Calculations with r2SCAN in VASP 6.6.1 locate the biaxial strain in the (001) plane at which the volume per atom of Zn2SiO4 (I-42d) comes to 11.48 Å³, accepting a deviation of 0.01 Å³. We compute this quantity only at -1.5, -0.75, 0, +0.75 and +1.5 %.

The first run, at 0 %, gives 11.37 Å³.

Because stretching a crystal usually gives it more volume and the present value is too low, we choose +1.5 % as the next setting. It gives 11.48 Å³. The result meets the tolerance, and no further runs are needed.